We searched 11 crystals that contain germanium for a band gap of 0.264 eV (within 0.050 eV). The band gap of each candidate was computed in turn with vdW-DF-C09 in SIESTA. Each candidate's formation energy is already available from earlier calculations, and we list these values here.

| candidate | formation energy (eV/atom) |
|---|---|
| GeS (R3m) | -0.547 |
| GeBiSbS4 (I-4m2) | -0.351 |
| SrCaGe (Pnma) | -0.765 |
| GeSnS2 (Cc) | -0.654 |
| Pd3Pt2IrGe3 (Pm) | -0.349 |
| CdGe2SnO7 (C2) | -1.609 |
| Li2ZnGeTe2Se2 (P1) | -0.592 |
| ScFeGe (P-62m) | -0.591 |
| Ge2SnPb2C (P3m1) | 0.739 |
| MnHg2Ge2 (Fmmm) | 0.016 |
| GeSnBi4Se8 (C2/m) | -0.421 |

Earlier results for crystals that contain germanium show that those with a higher formation energy mostly have a smaller band gap, and we use this to guide the choice among them.

For GeBiSbS4, the first candidate, we obtain 0.000 eV. This is too low, so we turn to a crystal with a lower formation energy: Li2ZnGeTe2Se2, whose formation energy is -0.592 eV/atom. It gives 1.244 eV. A linear estimate from the two latest results points to a formation energy around -0.402 eV/atom, and GeSnBi4Se8 (-0.421 eV/atom) is the nearest candidate still left. It gives 0.191 eV. To bring the result up, we pick a crystal with a lower formation energy, namely GeS (-0.547 eV/atom), and obtain 0.263 eV. This meets the target of 0.264 eV within the tolerance, so the search ends with this crystal.